**Finding the share of Te replaced by S that gives YTlTe2 (R-3m) the wanted longitudinal speed of sound**

The aim here is to find the share of Te replaced by S at which the longitudinal speed of sound of YTlTe2 (R-3m) reaches 3.238 km/s, within 0.040 km/s. The calculations use PBEsol in VASP 6.6.1. Only the settings 0, 25, 50, 75 and 100 % were available for the calculations.

The search begins at 75 %, with a result of 3.510 km/s. The value is above the target. With only one run we cannot tell which direction helps, so we try 50 % as well, which gives 3.341 km/s. A linear estimate from the last two runs puts the target near 35 %, so we run at 25 %, the closest setting available, and get 3.118 km/s. Between the neighbouring settings 25 % and 50 %, the result passes from one side of 3.238 km/s to the other, yet neither value is within the tolerance. We therefore keep 50 %, which gives 3.341 km/s. A straight line through the two results suggests that the target would be met at about 38 %.